# Data for LuMn4Al8 (I4/mmm): lattice parameter a against pressure

For LuMn4Al8 (I4/mmm), the pressure is to be found at which the lattice parameter a equals 8.6622 Å to within 0.0070 Å. The question is answered by calculations with r2SCAN, using VASP. No settings other than 0, 2, 4 and 8 GPa were considered in the calculations.

The search is started at 0 GPa, where 8.6997 Å is obtained. The next run used 2 GPa, which gave 8.6613 Å. This setting was chosen on the side indicated by physics, since pressure usually shortens the lattice parameters and the preceding value was too high. The deviation from the target is within the tolerance. The search was therefore closed. An interpolation between the runs gives about 1.95 GPa for exactly 8.6622 Å.